# Adjustment of pressure to reach a target lattice parameter a in GdInCuO4 (I4mm)

Calculations with MACE-MPA-0 in MACE are used to find the pressure at which the lattice parameter a of GdInCuO4 (I4mm) comes to 3.8524 Å, to within 0.0020 Å. Calculations are available only at 0, 2, 4 and 6 GPa.

Starting at 0 GPa, the calculation gives 3.8899 Å. So far the result is too high. It is known that pressure usually shortens the lattice parameters. The search therefore moves to 4 GPa, and the result there is 3.8634 Å. A straight line through the two most recent results suggests the target near 5.7 GPa. The closest available setting is at 6 GPa, and there the value is 3.8514 Å. This satisfies the tolerance. The search therefore ends, having required three runs in total.